The aim is a shortest interatomic distance of 2.369 Å for CdF2 (fluorite), within 0.001 Å. The shear strain ε_xy required is searched for with PBE in the unnamed code. Calculations are available for 0, +0.29, +0.57, +0.86, +1.14, +1.43, +1.71 and +2 % only.

The first calculation, at +1.14 %, results in 2.358 Å. With the value too low and only one run available, the direction is unknown. A second run is therefore made at +0.29 %, giving 2.369 Å. The target is thus met within the tolerance after two runs.